Let us find, among 14 crystals that contain lanthanum, one whose mean nearest-neighbour distance is 3.0133 Å within 0.0500 Å. We calculate the candidates one by one with r2SCAN in VASP 6.6.1.

We already know the mean atomic mass of every candidate, as listed below.

| candidate | mean atomic mass (u) |
|---|---|
| LaSCl (P4/nmm) | 69 |
| LaFe2BiO6 (R-3) | 56 |
| La2MnAlSe6 (Fm-3m) | 83 |
| La3LuO6 (Cm) | 69 |
| LaWB4 (Cmmm) | 61 |
| LaSc3S6 (Imm2) | 47 |
| La3V3Tl2C2 (P-4m2) | 100 |
| LaZn (CsCl type) | 102 |
| LaAl2BiO6 (Imm2) | 50 |
| LaAl2BiO6 (I-42m) | 50 |
| La4PtO8 (Cmmm) | 68 |
| La6SnPb (P4/mmm) | 145 |
| LaHfNO2 (Imma) | 73 |
| NaLi2LaBi2 (P-3m1) | 99 |

Earlier results for crystals that contain lanthanum show that those with a higher mean atomic mass mostly have a larger mean nearest-neighbour distance. We use this to guide the choice.

The first candidate is LaSCl. Its mean nearest-neighbour distance comes out as 2.8277 Å. Since the result is too low, La2MnAlSe6 comes next. Its mean atomic mass of 83 u is higher. The calculation gives 2.6597 Å. Contrary to what we expected, La2MnAlSe6 is further from the target. Clearly, more than the mean atomic mass matters. Since the result is too low, LaZn comes next. Its mean atomic mass of 102 u is higher. The calculation gives 3.2510 Å. From the last two results, a straight line points to a mean atomic mass of about 94 u. Among those left, NaLi2LaBi2 is closest with 99 u. The calculation gives 2.9878 Å. The result is close enough, so the search can stop here with this crystal.